# Adjusting the pressure to set the lattice parameter a of AgCl (rock salt)

The question was at which pressure the lattice parameter a of AgCl (rock salt) would reach 5.3226 Å, within 0.0100 Å. Calculations with PBEsol in GPAW were used to answer it. Calculations could be performed at 0, 1.5, 3 and 6 GPa, and at these settings alone.

The first run, at 0 GPa, gave 5.4450 Å. The current result was too high. As pressure usually shortens the lattice parameters, the setting was moved to 1.5 GPa, where the value came out at 5.4009 Å.

A straight line through the last two runs reached the target at about 4.2 GPa. The nearest available setting was 3 GPa, which gave 5.3621 Å. The change had been in the right direction but too small. A run further on, at 6 GPa, gave 5.2960 Å. The results for 3 GPa and 6 GPa, two neighbouring settings, bracketed the target of 5.3226 Å without either lying within the tolerance, so no setting was found. The closest result, 5.2960 Å, came from 6 GPa. A linear estimate put the crossing at about 4.8 GPa.

For reference, every run of this search is collected below in chronological order.

```
pressure (GPa)	a (Å)
0	5.4450
1.5	5.4009
3	5.3621
6	5.2960
```